Which biaxial strain in its plane brings the minimum direct gap of MoTeSe (single layer) to 1.61 eV, within 0.01 eV, was established by successive LDA calculations with Quantum ESPRESSO. Calculations are available only at -2.4, -1.2, 0, +1.2 and +2.4 %, so the search is confined to these settings.

At 0 %, the initial run yields 1.45 eV. To learn how the value responds, a second run at +2.4 % follows the first, too low, result. It gives 1.22 eV. From the last two runs, a linear estimate puts the target at roughly -1.7 %. The closest setting that can be used is -1.2 %, where the value is 1.58 eV. The previous step fell short of the target, so the setting was taken further, to -2.4 %, where the value is 1.61 eV. This is close enough to the target of 1.61 eV, and the search ended after four runs.